Among 13 crystals that contain nitrogen, we want one with an effective electron mass of 0.437 mₑ, give or take 0.020 mₑ. The calculations use PBE in the unnamed plane-wave code and treat one candidate per run. We start from the minimum direct gap of the candidates, taken from earlier calculations and collected in the table below.

```
candidate	structure	minimum direct gap (eV)
Sc3GaIn2N6	R3	1.6
ScGa5N6	P3m1	1.9
SiPN3	Amm2	1.6
Zr3Sn3N8	Imm2	0.9
Si3N4	P6_3/m	4.5
InBN2	P3m1	0.3
Mg2Zn2Si4P3N5	P1	1.9
ZrTiN2O	Cc	1.8
Sc3InN4	R-3m	1.7
HfSi2N4	Cc	2.0
YGa2N3	Cmcm	0.7
Sr6GaN5	P6_3/mcm	0.3
Sc3AlN4	C2/m	1.4
```

To choose the next candidate, the workflow relies on earlier results for crystals that contain nitrogen: in these, a larger minimum direct gap mostly comes with a larger effective electron mass. We start with ZrTiN2O, which gives 1.329 mₑ. The target lies below this result, so the search continues with InBN2, which has a smaller minimum direct gap of 0.3 eV. It yields 0.116 mₑ. From a straight line through the last two points, the target should lie near a minimum direct gap of 0.7 eV. Among the remaining candidates, YGa2N3 (0.7 eV) is closest, and it yields 0.147 mₑ. That is too low, so the next candidate has a larger minimum direct gap: Sc3InN4, with 1.7 eV. It gives 0.436 mₑ. This is the crystal the search was looking for.